**Finding the strain along [100] under uniaxial stress at which Si5GeN8 (Pm) reached the transverse strain we wanted**

We wanted to find the strain along [100] under uniaxial stress at which Si5GeN8 (Pm) had a transverse strain of 0.28 %, give or take 0.05 %. For that we ran CHGNet 0.3.0 in the chgnet package. Only the settings -1.6, -0.8, +0.8 and +1.6 % are admissible for the calculations.

To begin with we ran at +1.6 %, and the result was -0.47 %.

At this point the value was too low. We knew that a crystal that is stretched in one direction usually shrinks across it, so we moved to +0.8 %, which gave -0.23 %.

A straight line through the last two runs reached the target at about -0.90 %. The nearest setting available was -0.8 %, and it gave 0.25 %.

This result was close enough to the target of 0.28 %, and the search ended after three runs.